This search covers 12 crystals of four elements and looks for an effective electron mass of 0.16 mₑ within 0.02 mₑ, using PBE as implemented in CP2K 2026.2 for one candidate after another. The atomic positions and cell shapes used here were obtained earlier with PBEsol.

The following table collects the minimum direct gap of the candidates from earlier calculations.

```
candidate,structure,minimum direct gap (eV)
AlInCu2O4,R-3m,1.444
Sc2Ga2InN5,R-3m,2.199
AlGaCu2O4,P-3m1,2.228
SiGeSn2O8,I-4,1.516
BaCaTi2O6,Pm,2.314
Y2ScInN4,R-3m,1.482
HfIn2GeO7,Cm,2.543
Al3InCd2Se8,C2,1.746
Zn2In2CdO6,R3m,0.422
SrLi2Ta2O7,I4/mmm,2.754
Al4GaInAs6,P3m1,0.675
Hg2Pb2SeS3,P3m1,0.343
```

Among crystals of four elements, a larger minimum direct gap mostly goes with a larger effective electron mass, according to earlier results. This tells us where to look first.

First up is SrLi2Ta2O7, with a result of 0.43 mₑ. The result is above the target. We move to a smaller minimum direct gap and pick Al3InCd2Se8 (1.746 eV), which gives 0.17 mₑ. The result lies within the tolerance, so this crystal is the one we wanted.